One by one, 10 crystals of space group Fm-3m are calculated with HSE06@PBE in GPAW 26.7.0, with the goal of finding a minimum direct gap of 4.7 eV within 0.1 eV. Structural relaxation had been carried out beforehand with r2SCAN, and these structures were used without change.

The following table gives the mean atomic mass, already available for all candidates.

| candidate | mean atomic mass (u) |
|---|---|
| Tl3BiCl6 | 103 |
| K2HfF6 | 41 |
| In2SnF6 | 51 |
| K2AgSbBr6 | 79 |
| Rb2AgSbBr6 | 88 |
| Li3YBr6 | 59 |
| Rb2PdCl6 | 54 |
| Na2AgSbBr6 | 76 |
| Sr2ZrSnO6 | 48 |
| K3LaI6 | 102 |

For crystals of space group Fm-3m, earlier results indicate that the minimum direct gap is mostly smaller where the mean atomic mass is higher. This relation helps in choosing which candidate to try.

The search starts with Li3YBr6, whose minimum direct gap is found to be 4.0 eV. This is too low, so a crystal with a lower mean atomic mass is chosen next: In2SnF6, with a mean atomic mass of 51 u. It gives 4.1 eV. Being below the target, this result leads us to K2HfF6, which has a lower mean atomic mass of 41 u. The calculation returns 9.4 eV. From a linear estimate based on the last two results, the target should lie at a mean atomic mass near 50 u. The nearest remaining candidate, Sr2ZrSnO6 at 48 u, gives 5.9 eV. Taken together, the results so far and the rule that guided the search place the wanted crystal at a mean atomic mass between 48 u and 51 u. None of the untried candidates falls in that range, so the search ends here without a match. The closest result came from In2SnF6, with 4.1 eV.